Calculations with HSE06@PBE, carried out in GPAW, are used to find the biaxial strain in the (001) plane at which HfO2 (rutile) has a minimum direct gap of 5.90 eV, to within 0.01 eV. The crystal structures had previously been relaxed with PBEsol. At settings other than -0.8, 0, +0.8 and +1.6 %, no runs could be done.

The calculation at +1.6 % serves as a starting point and gives 5.72 eV.

The value from the first run is too low, and that run used the extreme setting. Accordingly, the search continues on the one remaining side with 0 %, which gives 5.84 eV.

By a linear estimate based on the last two runs, the target lies at about −0.80 %. The next run is therefore at −0.8 %, with the result 5.90 eV.

With 5.90 eV at −0.8 %, the target of 5.90 eV is met.